**Finding a crystal among crystals of space group I4/mmm that has the wanted density of states near the Fermi level**

We looked for a crystal with a density of states near the Fermi level of 1.44 states/eV per atom, give or take 0.04 states/eV per atom, among 11 crystals of space group I4/mmm. Candidates were calculated one by one with vdW-DF-C09 in SIESTA 5.4.2. The crystal structures were relaxed with PBEsol before these calculations.

The mean atomic mass is already known for every candidate and is listed below.

| candidate | mean atomic mass (u) |
|---|---|
| Fe4Ni | 56 |
| Ni2Cu2Ir | 87 |
| NbNi3 | 67 |
| Ti2NbCN2 | 38 |
| MnFe4 | 56 |
| HfTi2CN2 | 52 |
| Ti2VCN2 | 31 |
| Fe4Co | 56 |
| SrNi2Ge2 | 70 |
| Ni3Ru4 | 83 |
| Ni2Cu2Ru | 69 |

For crystals of space group I4/mmm, earlier results point to a rule: a higher mean atomic mass usually means a higher density of states near the Fermi level. That guides the choice of candidates.

Starting with Fe4Ni, we get 1.22 states/eV per atom. Since that is too low, we pick NbNi3, whose mean atomic mass is higher at 67 u. Its result is 0.42 states/eV per atom. NbNi3 didn't behave as the rule of thumb suggests, and the result drifted from the target. Other factors besides the mean atomic mass matter here, and we keep going. Since that is too low, we pick Ni2Cu2Ir, whose mean atomic mass is higher at 87 u. Its result is 1.42 states/eV per atom. So this is the crystal we were looking for.